### Finding the pressure that gives TaCr2WP4 (Amm2) a chosen lattice parameter a

We want to find the pressure at which TaCr2WP4 (Amm2) has a lattice parameter a of 3.115 Å, with a tolerance of 0.003 Å. To do this, we run r2SCAN calculations in GPAW at several settings. Only a fixed set of settings is available for the runs, namely 0, 3, 6 and 9 GPa.

Our first calculation is at 0 GPa. The result is 3.167 Å. The result so far is too high. Since pressure usually shortens the lattice parameters, the next setting should lie on the side that corrects this, so we ran 3 GPa, which gave 3.149 Å.

Drawing a straight line through the last two results, we expect the target near 8.7 GPa. We take the closest setting we can, 9 GPa, and get 3.116 Å. The value is within the tolerance, which completes the search after three runs.